The pressure at which ScAs (rock salt) reaches a set shear modulus

The target is a shear modulus of 72.45 GPa for ScAs (rock salt), with a tolerance of 0.70 GPa. The setting varied is the pressure. Each run uses PBEsol in VASP. Calculations are available only at 0, 5, 10 and 15 GPa.

A first calculation at 0 GPa yields 57.94 GPa. A value that is too low came from the first run. That run used a setting at the end of the range. The remaining candidates all lie on one side. 10 GPa comes next. The result is 68.61 GPa.

By a straight line through the last two results, the target lies at about 13.6 GPa. Of the available settings, 15 GPa is nearest. It yields 72.53 GPa. The tolerance is met. The search took three runs in total.